Zr2BrN2Cl (Pmm2): setting the band gap by means of the biaxial strain in the (001) plane

Which biaxial strain in the (001) plane brings the band gap of Zr2BrN2Cl (Pmm2) to 2.959 eV, within 0.010 eV, was established by successive HSE06@PBE calculations with GPAW 26.7.0. The atomic positions and cell shapes had been optimized beforehand with PBE+D3(BJ). Only the settings -0.8, 0, +0.8 and +1.6 % can be examined, as the runs are restricted to these values.

The first calculation, at 0 %, gives 3.124 eV. To learn how the value responds, a second run at +0.8 % follows the first, too high, result. It gives 3.041 eV. According to a linear estimate from the last two runs, the target lies near +1.59 %. At +1.6 %, the nearest setting available, the calculation yields 2.965 eV. That result falls within the tolerance, which brought the search to an end.